The aim is to find, among 13 crystals that contain selenium, a crystal with a maximum zone-centre phonon frequency without LO shift of 235.29 cm⁻¹, accepted within 9.00 cm⁻¹. Each candidate is calculated separately with PBEsol, using the unnamed plane-wave code.

Before the search begins, the mean nearest-neighbour distance of each candidate is taken from earlier calculations and listed in the table that follows.

| candidate | mean nearest-neighbour distance (Å) |
|---|---|
| LiAlCo4Se8 (F-43m) | 2.37 |
| HgSn2Te2Se (I4/mmm) | 2.88 |
| GeSn5Se6 (C2/m) | 2.89 |
| ZnSe (rock salt) | 2.63 |
| Zn6Te5Se (C2/m) | 2.72 |
| Bi2SeO2 (I4/mmm) | 2.50 |
| MgHfSe3 (R-3) | 2.64 |
| LiAlCd2Se4 (I-42m) | 2.47 |
| Cd3Se2S (P3m1) | 2.58 |
| TaPbSe2 (P-6m2) | 2.69 |
| Pd3Se2 (R32) | 2.51 |
| Sc2Ge2Te4Se (Cm) | 2.76 |
| CuGeAsSe (R3m) | 2.36 |

Previous results for crystals that contain selenium point to a common trend, in which candidates with a larger mean nearest-neighbour distance mostly have a lower maximum zone-centre phonon frequency without LO shift. This trend is used to pick the next candidate.

The search begins with GeSn5Se6, which gives 145.15 cm⁻¹. Since the value is too low, a candidate with a smaller mean nearest-neighbour distance is chosen next. This is Sc2Ge2Te4Se, whose mean nearest-neighbour distance is 2.76 Å, and its result is 229.04 cm⁻¹. This value matches 235.29 cm⁻¹ within the tolerance, so this crystal is the one that was looked for.